Candidates among crystals that contain manganese for a chosen density

The search covers 12 crystals that contain manganese, and ends when a candidate with a density of 7.42 g/cm³, within 0.20 g/cm³, is found. Each CHGNet 0.3.0 calculation is done in the chgnet package.

The table below gives the known mean atomic mass of every candidate.

<table>
<tr><th>candidate</th><th>structure</th><th>mean atomic mass (u)</th></tr>
<tr><td>Sr2TiMnO6</td><td>P4/mmm</td><td>37.4</td></tr>
<tr><td>Sr2HfMnO6</td><td>P4/mmm</td><td>50.5</td></tr>
<tr><td>Na2MnFeF6</td><td>C2/m</td><td>27.1</td></tr>
<tr><td>MnFe5Co2Ni2</td><td>P4/mmm</td><td>56.9</td></tr>
<tr><td>ZrMn6Sn6</td><td>P6/mmm</td><td>87.2</td></tr>
<tr><td>MnAu</td><td>CsCl type</td><td>126.0</td></tr>
<tr><td>Mn3Fe3Ge2</td><td>P-6m2</td><td>59.7</td></tr>
<tr><td>MnAl</td><td>CsCl type</td><td>41.0</td></tr>
<tr><td>Sr2MnSnO6</td><td>P-3m1</td><td>44.5</td></tr>
<tr><td>Mn3CoSi4</td><td>R3</td><td>42.0</td></tr>
<tr><td>Ca2Mn2N</td><td>P4/mmm</td><td>40.8</td></tr>
<tr><td>VMn</td><td>CsCl type</td><td>52.9</td></tr>
</table>

The choice is guided by earlier results for crystals that contain manganese: in these, the density is mostly higher where the mean atomic mass is higher.

The first calculation, for Mn3CoSi4, gives a density of 6.23 g/cm³. Too low, so VMn is chosen next for its higher mean atomic mass of 52.9 u. Its result is 7.37 g/cm³. The target is met by VMn, at 7.37 g/cm³, after two runs.